**Tuning the mean nearest-neighbour distance of Mg3ZnSe4 (R-3m) through the shear strain between [0001] and [1-100]**

The task is to determine the shear strain between [0001] and [1-100] that brings the mean nearest-neighbour distance of Mg3ZnSe4 (R-3m) to 2.64 Å ± 0.01 Å, by calculations with PBEsol in VASP. Calculations are available only at 0, +2.25, +4.5 and +6.75 %.

Run one is made at +2.25 % and gives 2.67 Å. Since the value is too high and one run cannot indicate the direction, +4.5 % is tried next and gives 2.66 Å.

The target has not yet been reached in this direction, so +6.75 %, further along, is tried next and gives 2.64 Å. With the target at 2.64 Å, the result falls within the tolerance. The search therefore stops.